# Selection from crystals that contain zinc by minimum direct gap

Calculations with LAK (VASP 6.6.1) were run on one candidate after the other to find which of 11 crystals that contain zinc has a minimum direct gap of 3.47 eV, with a tolerance of 0.10 eV. Structural relaxation had been carried out separately with PBEsol, prior to the calculations reported here.

Each candidate's mean atomic mass, known before the search, is shown below.

```
candidate   structure  mean atomic mass (u)
MgZnSi2N4        P2_1                 25.24
ZnF2           rutile                 34.46
Hf2ZnO5          Cmcm                 62.79
Zn3Hg3Se5S       P3m1                102.07
ZnGa2O4        spinel                 38.40
Zn2HgSe2S       I-4m2                 86.89
ScZn2CuS4       I-42m                 45.94
MgZn3O4          Pmm2                 35.56
ZnTe         wurtzite                 96.49
MgZn5S6            R3                 45.30
SrZn2N2         P-3m1                 49.28
```

Earlier results for crystals that contain zinc show that those with a higher mean atomic mass mostly have a smaller minimum direct gap. This trend guided the choice of candidates. The first candidate is Zn3Hg3Se5S, with a calculated minimum direct gap of 0.23 eV. Since the value is below the target, the next choice is ScZn2CuS4, whose mean atomic mass is lower at 45.94 u. The result is 2.37 eV. Below target. Next is MgZnSi2N4, chosen for its lower mean atomic mass (25.24 u), with the result 4.98 eV. Next, ZnGa2O4 is chosen, since its mean atomic mass of 38.40 u lies nearest to 37.22 u, where a straight line through the last two results meets the target. It gives 3.62 eV. Too high. A crystal with a higher mean atomic mass is chosen, MgZn5S6 (45.30 u), and gives 3.48 eV. This crystal is therefore the one sought, and the search ends here.